Task: find the strain along [010] under uniaxial stress at which La2LuAlO6 (C2/m) has a volume per atom of 12.560 Å³ (tolerance 0.010 Å³). Calculations are run with r2SCAN in VASP. Runs are possible only at the following settings: -3.6, -2.4, -1.2 and 0 %.

The search begins at 0 %, which gives 12.760 Å³. Because stretching a crystal usually gives it more volume, and the value obtained so far is too high, the search was moved to −2.4 %. This run gave 12.625 Å³. The linear estimate is about −3.6 %. Nearest setting: −3.6 %. Result: 12.559 Å³. This meets the target of 12.560 Å³ within the tolerance. No further runs were made.